Runs with PBE in VASP 6.6.1 were carried out on HfTiO4 (Pmn2_1) to find the pressure that gives a volume per atom of 11.557 Å³, within 0.020 Å³. The runs are limited to 0, 2, 4 and 6 GPa, and no other settings can be calculated.

A first run was made at 0 GPa, giving 11.676 Å³. It is known that pressure lowers the volume per atom. As the current value is too high, 2 GPa is chosen for the next run, and a value of 11.566 Å³ is obtained. This agrees with the target of 11.557 Å³ within the tolerance. The search is therefore completed, after two runs.